**Finding the biaxial strain in the (10-10) plane that sets the density of Al2SbAs (P3m1)**

For Al2SbAs (P3m1) we seek the biaxial strain in the (10-10) plane that brings its density to 4.19 g/cm³, allowing a tolerance of 0.01 g/cm³. The calculations are run with PBEsol in VASP. Only the settings -3.6, -2.4, -1.2 and 0 % can be computed. Intermediate values are not available.

A first calculation at -2.4 % yields 4.13 g/cm³.

It is known that stretching a crystal usually lowers its density. With the present result too low, that points us towards -3.6 %, and the calculation there gives 4.19 g/cm³.

This meets the target of 4.19 g/cm³ within the tolerance, and the search ends after two runs.